This search covered 11 films that contain tin and sought an electron affinity of 5.600 eV, within 0.100 eV. Each candidate was calculated individually with PBEsol using VASP.

The following table lists the candidates together with their mean nearest-neighbour distance, taken from earlier calculations.

| candidate | crystal structure | film | mean nearest-neighbour distance (Å) |
|---|---|---|---|
| Mg3ZnSn2O6(100) | – | 13 Å, Sn at the surface | 2.09 |
| Sn4PbSe5(100) | I4/mmm | 4.2 Å | 2.76 |
| BaSrTiSnO6(100) | I-4 | 8.5 Å | 2.05 |
| Sn3PbO8(100) | Cmmm | 10.2 Å | 2.04 |
| Si4SnC(100) | Imm2 | 3.6 Å | 2.09 |
| ZnSnTeC(11-20) | R3m | 7.6 Å | 2.17 |
| GeSnO4(010) | Cmmm | 16.4 Å | 1.93 |
| SnPbTeSe(100) | P4/nmm | 6.6 Å | 2.80 |
| Sn3N4(0001) | P6_3/m | 3.4 Å | 2.02 |
| CdSnO3(0001) | R-3 | 5.0 Å | 2.08 |
| Zr3Sn3Se2S10(110) | – | 8 Å, Se at the surface | 2.46 |

Earlier results for films that contain tin showed that those with a larger mean nearest-neighbour distance mostly had a smaller electron affinity. This trend guided the choice of candidates.

We began with Mg3ZnSn2O6(100), which gave 3.320 eV. The value lay below the target, and the search moved to a smaller mean nearest-neighbour distance. The candidate GeSnO4(010), with a mean nearest-neighbour distance of 1.93 Å, gave 6.476 eV. From a straight line through the two latest results, the target was expected near a mean nearest-neighbour distance of 1.97 Å. We therefore calculated Sn3N4(0001), with 2.02 Å, and obtained 4.907 eV. The search terminated after three runs without identifying the wanted crystal. Its mean nearest-neighbour distance was constrained by the results and the guiding rule to lie between 1.93 Å and 2.02 Å, yet the untried candidates all lay outside this range. The result closest to it was 4.907 eV, obtained for Sn3N4(0001).